At which biaxial strain in the (001) plane does the maximum atomic spin moment of MnRu3O8 (C2/m) reach 2.332 μB, within 0.008 μB? We answer this with PBE calculations in the unnamed plane-wave code. Keep in mind that runs can be done at -1.5, 0, +1.5 and +3 % and nowhere in between.

At 0 %, the first result is 2.281 μB. That is too low, and one run does not show which way to go, so we try +3 %. It gives 2.354 μB. A straight line through the last two runs reaches the target at about +2.1 %. The nearest available setting is +1.5 %, which gives 2.314 μB. No setting hits the target. The neighbours +1.5 % and +3 % give results on either side of 2.332 μB, but neither is within the tolerance. The closer one is +1.5 %, with 2.314 μB. A straight line between the two reaches 2.332 μB at about +2.2 %.